Target: an effective electron mass of 0.841 mₑ ± 0.006 mₑ for I2O5 (P2_1/c). Parameter varied: biaxial strain in the (010) plane. Method: vdW-DF-C09, SIESTA. No relaxation was performed at this stage. The structures had already been relaxed with r2SCAN. No setting other than -3, -1.5, 0, +1.5 and +3 % can be used in the runs.

At 0 % the first result is 0.755 mₑ. This is too low. As the direction is not yet known, a second run is made at -3 %, giving 0.722 mₑ. Since the last step increased the distance to the target, the search turns to the other side, at +1.5 %, where the result is 0.798 mₑ. The last two runs, joined by a straight line, place the target at about +4.0 %. At +3 %, the nearest setting available, the result is 0.842 mₑ. The value is within the tolerance, which ends the search after four runs.